At what strain along [0001] under uniaxial stress does the maximum zone-centre phonon frequency without LO shift of LaYO3 (P3m1) come to 491 cm⁻¹, within 1 cm⁻¹? Calculations with PBEsol in GPAW 26.7.0 answer this. The available settings are limited to -0.75, 0, +0.75 and +1.5 %.

The first calculation is done at 0 %. It comes out at 494 cm⁻¹. Since the value is too high and one run shows no direction, we add a run at -0.75 %. It comes out at 496 cm⁻¹. We went in the wrong direction, so we turn around and calculate at +1.5 %. The result is 488 cm⁻¹. A linear estimate from the last two runs points to about +0.66 %. The nearest setting we can use is +0.75 %, and it gives 491 cm⁻¹. That meets the target: at +0.75 % the value is 491 cm⁻¹, close enough to 491 cm⁻¹, after four runs in total.

To close this part, the table below shows each of the runs in turn, in the order they were made.

| strain (%) | max. phonon at Γ, no LO shift (cm⁻¹) |
|---|---|
| 0 | 494 |
| -0.75 | 496 |
| 1.5 | 488 |
| 0.75 | 491 |